We sought to identify which of 10 crystals that contain indium has an effective hole mass of 1.75 mₑ, to within 0.02 mₑ, by calculating the effective hole mass of one candidate at a time with SCAN in GPAW. The structures were not relaxed in this step but had already been optimised with r2SCAN.

The band gap of each candidate, as obtained in earlier calculations, appears in the table below.

```
candidate     structure  band gap (eV)
Ga2InAs2P          Imm2           0.81
Al2GaInS6            R3           2.10
Al4GaInAs2P4         C2           1.73
Al5In3As4P4          P1           1.72
Al2InAsP2          Imm2           1.65
GaInN2             P3m1           0.60
YScIn2N4           P4mm           1.02
Al2Ga3InP6         P3m1           1.49
Zn2Al3InO8         R-3m           3.39
In5AsP4              Cm           0.67
```

Among crystals that contain indium, earlier results show that a larger band gap generally goes with a larger effective hole mass. This trend guided the choice of candidates. The search started with Al4GaInAs2P4, yielding 0.29 mₑ. The result lies below the target. The next candidate, Zn2Al3InO8, has a larger band gap (3.39 eV) and gave 1.76 mₑ. This crystal thus satisfies the target of 1.75 mₑ and concludes the search.